The aim is a mean nearest-neighbour distance of 2.6207 Å for WMo (Ama2), within 0.0004 Å, and the biaxial strain in the (010) plane needed for it is determined by calculation (EAM, LAMMPS). The runs are limited to -0.8, 0, +0.8 and +1.6 %, and no other settings can be calculated.

A first run was made at -0.8 %, giving 2.6089 Å. Because stretching a crystal usually moves its atoms apart, a value that is too low indicates on which side the next setting should lie. The run is therefore made with 0 %. It gives 2.6204 Å. The value is accepted, since it falls within the tolerance of the target. The search ends after two runs.